This section determines the biaxial strain in the (0001) plane at which the strain normal to the plane of Hg6TeSe3S2 (P3m1) equals −0.90 % to within 0.20 %, using r2SCAN calculations in VASP. Only the settings -2, -1, +1 and +2 % are accessible to the calculations.

The initial run is made at +2 % and yields −1.67 %.

The current value is too low. It is known that a crystal that is stretched in a plane usually gets thinner across it. The search therefore moves to +1 %, which yields −0.84 %.

Since this is within the tolerance, the search terminates here, having required two runs.

Interpolation between the runs places the setting for exactly −0.90 % at about +1.07 %.